The effective hole mass of Ga4TeSe3 (P3m1) depends on the strain along [11-20] under uniaxial stress, and the task is to find the setting at which it equals 0.112 mₑ within 0.007 mₑ. All calculations use PBE+D3(BJ) in GPAW. It should be kept in mind that the runs are restricted to the settings -2.4, 0, +1.2 and +2.4 %.

The initial run is made at 0 % and gives 0.161 mₑ. The result so far is too high, but with only one point the direction of change is not yet known. A second run at −2.4 % gives 0.254 mₑ. A linear estimate from the last two points puts the target at roughly +1.3 %. The next run is therefore made at +1.2 %, the nearest available setting, and gives 0.139 mₑ. Drawing a straight line through the last two runs places the target near +2.0 %. The closest setting that can be used is +2.4 %, and there the result is 0.116 mₑ. The value now agrees with the target of 0.112 mₑ within the tolerance, and the search is complete after four runs.